The task is to find the biaxial strain in the (010) plane at which GaIn2Sb3 (Cc) has a strain normal to the plane of -0.729 %, to within 0.070 %. The calculations use PET-OMat-S+D3(BJ) in UPET. The calculations can be set up for the following settings and no others: -1, -0.5, +0.5 and +1 %.

The first run, at -0.5 %, gives 0.381 %. The value so far is too high. Since a crystal that is stretched in a plane usually gets thinner across it, the next run uses +1 %. It gives -0.707 %. The value is close enough to the target, so the search ends after two runs.